### Which share of Ge replaced by Si brings the density of Ni2PdPtGe4 (Pm) to a set value?

Which share of Ge replaced by Si gives Ni2PdPtGe4 (Pm) a density of 8.2 g/cm³, to within 0.1 g/cm³? Runs with r2SCAN in the unnamed plane-wave code settle the question. For this task, you pick your runs from 0, 25, 50, 75 and 100 % and from nothing else.

At 0 %, the first calculation yields 9.9 g/cm³. The first value is too high, and the setting behind it already lies at the edge of the range. The remaining candidates all lie on one side, and 50 % comes next. It yields 9.1 g/cm³. That step helps but falls short, so you go on to 75 %, which yields 8.7 g/cm³. The last step went the right way but not far enough, so the next run goes further, to 100 %. It gives 8.2 g/cm³. The value is within the tolerance, and the search ends after four runs.